# Adjusting share of Ga replaced by Sn to reach a set lattice parameter a for GaPt3 (Cu3Au type)

At which share of Ga replaced by Sn does the lattice parameter a of GaPt3 (Cu3Au type) reach 5.74 Å, within 0.01 Å? This is answered with PET-OMat-S calculations in UPET. The accessible settings are limited to 0, 33.3, 66.7 and 100 %, and no intermediate values can be run.

Starting at 0 %, the result is 5.57 Å. With the first run at the end of the available range and its result too low, all remaining candidates lie on one side. 33.3 % is tried next and gives 5.64 Å. From a linear estimate through the last two runs, the target lies near 81 %. The run at 66.7 %, the closest available, gives 5.69 Å. A run further on, at 100 %, follows because the last step went the right way but stopped short. It gives 5.74 Å. That result lies within the tolerance, so the search stops here after four runs.

Below, each run described above appears in the sequence in which it was performed.

```
share replaced (%)  a (Å)
0                    5.57
33.3                 5.64
66.7                 5.69
100                  5.74
```